### Adjusting the biaxial strain in the (100) plane to set the density of RuSn2 (I4/mcm)

Using r2SCAN in the unnamed code, we look for the biaxial strain in the (100) plane that gives RuSn2 (I4/mcm) a density of 9.486 g/cm³, within 0.020 g/cm³. Only a discrete set of settings can be examined here, namely -1.6, -0.8, 0, +0.8 and +1.6 %.

The search starts at 0 %, where the calculation gives 9.575 g/cm³. The value so far is too high. Since stretching a crystal usually lowers its density, the next setting lies on the side that corrects this, and it is +0.8 %. It gives 9.480 g/cm³.

That is within the tolerance, and the search stops here. For completeness, interpolation between the runs gives about +0.749 % for exactly 9.486 g/cm³.